Among 14 crystals that contain oxygen, one with an elastic constant C44 of 126 GPa, within 3 GPa, is sought. The elastic constant C44 is obtained with rigid-ion Morse in LAMMPS 22 Jul 2025, one candidate per run. The volume per atom of each candidate is known from earlier calculations and is listed below.

| candidate | volume per atom (Å³) |
|---|---|
| CaSnO3 (cubic perovskite) | 12.9 |
| Cr3FeO6 (R3) | 9.7 |
| ZrO2 (fluorite) | 11.0 |
| BaSrZrSnO6 (P4/mmm) | 14.2 |
| Mg2ZrTiO6 (R3) | 11.2 |
| SrMgO2 (R-3m) | 13.0 |
| Mg3ZnSi2O8 (P-3m1) | 10.7 |
| Ba3Zr2SnO9 (P-3m1) | 14.5 |
| MgCo7O8 (P3m1) | 12.0 |
| Sr4Al6O13 (I-43m) | 16.2 |
| SiO2 (R32) | 16.2 |
| BaSnO3 (R-3) | 16.2 |
| CaZn5O6 (R3) | 12.4 |
| TiSiO4 (P-42_1m) | 9.4 |

The candidates are crystals that contain oxygen. For such crystals that contain oxygen, earlier results link a larger volume per atom with a lower elastic constant C44 in most cases. The choice relies on this link. Sr4Al6O13 is calculated first and gives 20 GPa. Since the value is below the target, a crystal with a smaller volume per atom is chosen next. This is TiSiO4 (9.4 Å³), which gives 128 GPa. This is within the tolerance. The search ends after two runs with this crystal.